Searching crystals of space group Cm that contain sulfur for a crystal with a chosen density

One of 12 crystals of space group Cm that contain sulfur is wanted with a density of 3.683 g/cm³, within 0.200 g/cm³. Candidates are calculated one at a time with SevenNet-0, using SevenNet 0.13.0.

The following table gives the known mean atomic mass for every candidate.

| candidate | mean atomic mass (u) |
|---|---|
| Ge2Sb2Te3S2 | 92.86 |
| MgCd4HgSe3S3 | 83.97 |
| GeSnSb4S8 | 66.78 |
| Be3HgS4 | 44.48 |
| Ge2Sb2TeSe2S2 | 82.05 |
| Cd3Pb3Te3SeS2 | 123.73 |
| Mg5Se2S3 | 37.56 |
| Cd2SeS | 83.96 |
| Cd3Pb3Te3Se2S | 127.64 |
| AlGa3S6 | 42.85 |
| Hf2Sn2SeS7 | 74.82 |
| MgMnS2 | 35.84 |

Past results for crystals of space group Cm that contain sulfur suggest that a higher mean atomic mass mostly comes with a higher density. The search leans on that tendency when picking candidates. The calculation begins with Cd3Pb3Te3SeS2 and returns 7.324 g/cm³. Being too high, the result points towards a lower mean atomic mass, so Be3HgS4 is tried next. Its mean atomic mass is 44.48 u, and it yields 4.240 g/cm³. The value lies above the target. A lower mean atomic mass is needed, and MgMnS2, with 35.84 u, gives 3.340 g/cm³. Following a straight line through the last two points leads to a mean atomic mass of about 39.13 u. The best match left is Mg5Se2S3, with 37.56 u, and the calculation returns 2.536 g/cm³. Against expectation, Mg5Se2S3 takes the value away from the target. The mean atomic mass alone cannot decide the matter, and the search goes on. Since the value is below the target, the search moves to a crystal with a higher mean atomic mass, namely AlGa3S6 (42.85 u), which gives 3.631 g/cm³. That is within the tolerance, so this crystal is the one the search was looking for, found after five runs.